Using the unnamed code and PBEsol, we look for the biaxial strain in the (100) plane at which the calculated in-plane stress of Sr2RuSnO6 (I4/m) equals 4.50 GPa, allowing a deviation of 0.50 GPa. The set of possible settings is fixed: runs can be made at -1.6, -0.8, +0.8 and +1.6 %, but not at any other value.

We begin with a run at +0.8 %, which gives 2.18 GPa.

Our current result is too low, and we know that more stretching needs more tensile stress. This tells us which side of the range to search, and the next run, with +1.6 %, gives 4.21 GPa. This result is within the tolerance, which completes the search.